**Which biaxial strain in the (010) plane brings ScAlN2 (Cm) to the wanted volume per atom?**

The task is to find the biaxial strain in the (010) plane that brings the volume per atom of ScAlN2 (Cm) to 12.25 Å³, within 0.01 Å³. Calculations with PBE in VASP answer it. We restrict the search to -1.5, -1, -0.5 and 0 %, since the setup allows runs at these settings only.

The first run, at -0.5 %, gives 12.38 Å³.

The last run leaves the value too high. It is known that stretching a crystal usually gives it more volume. Accordingly, the next run takes -1.5 %, giving 12.25 Å³. This is within the tolerance, so the search ends.